Screening crystals of space group Amm2 for a given maximum zone-centre phonon frequency without LO shift

Which of the 10 crystals of space group Amm2 has a maximum zone-centre phonon frequency without LO shift within 20.00 cm⁻¹ of 388.22 cm⁻¹? I calculated the candidates in turn with PET-OMat-S, using UPET. The mean nearest-neighbour distance of each candidate is known from earlier calculations and is listed below.

```
candidate     mean nearest-neighbour distance (Å)
Cu3Au3Sn2                                  2.6854
ZrTiCr2Fe2                                 2.4978
VMoB2                                      2.0508
Al4SbAs2P                                  2.4639
Ti6BC3                                     2.1648
Au3Pd3Sn2                                  2.8367
Co4Ir2WMo                                  2.5636
Mo2SiGe3                                   2.6621
VGe2SbO6                                   1.8830
Sr2Zr2Bi3Cl3                               2.8760
```

The choice of the next candidate is guided by earlier results for crystals of space group Amm2, in which a larger mean nearest-neighbour distance mostly coincided with a lower maximum zone-centre phonon frequency without LO shift.

The first candidate is Co4Ir2WMo, with a calculated maximum zone-centre phonon frequency without LO shift of 259.21 cm⁻¹. Too low, so Al4SbAs2P was next, as its mean nearest-neighbour distance of 2.4639 Å is smaller. The result was 379.95 cm⁻¹. This crystal is therefore the one that was sought.